Using MACE with MACE-MPA-0+D3(BJ), we screen 14 crystals that contain aluminium one by one for an elastic constant C44 of 56.4 GPa within 5.0 GPa. Each candidate's formation energy, taken from earlier calculations, is listed in the table.

```
candidate   structure  formation energy (eV/atom)
Y2AlIn2N5        R-3m                     -0.8755
AlGaCu2O4        R-3m                     -1.8490
Sc2AlGaO6         R-3                     -3.1251
Al4As2PN          I-4                     -0.6243
ScAl2GaN4        P4mm                     -1.1731
ScAlO3            R-3                     -3.4607
AlGaInSb3        P3m1                     -0.0662
Al5SbAs2P2        R3m                     -0.3790
Y2Sc2AlN5        R-3m                     -1.7719
Al5InP6          P31m                     -0.5018
LaAlTe3          P3m1                     -0.8183
YScAl2O6           R3                     -3.3952
MgZnAl4O8       F-43m                     -3.0316
NbAlC2         P6_3mc                      0.2002
```

Earlier results for crystals that contain aluminium show that a higher formation energy mostly goes with a lower elastic constant C44, which guides the choice.

The calculation begins with Al5SbAs2P2 and yields 31.2 GPa. To raise the result, the next candidate has a lower formation energy: Y2AlIn2N5 at -0.8755 eV/atom, yielding 91.1 GPa. The linear estimate is a formation energy of about -0.5879 eV/atom. Al4As2PN, whose formation energy is -0.6243 eV/atom, comes nearest and gives 56.5 GPa. This is the crystal sought, found after three runs.